In this part we want to find the biaxial strain in the (001) plane at which the strain normal to the plane of In2HgSe4 (I-4) reaches −1.5 %, within 0.2 %. To answer this we ran calculations with PBE in VASP 6.6.1. The runs were limited to -1.5, -0.75, +0.75 and +1.5 %, so no other settings were available to us.

The run at +0.75 % comes out at −0.8 %. Our current value is too high. From physics we expect that a crystal that is stretched in a plane usually gets thinner across it. Following that, we chose +1.5 %, and it gave −1.6 %.

This is close enough to −1.5 %, and we are done after two runs. An interpolation between the runs puts the exact value of −1.5 % at about +1.406 %.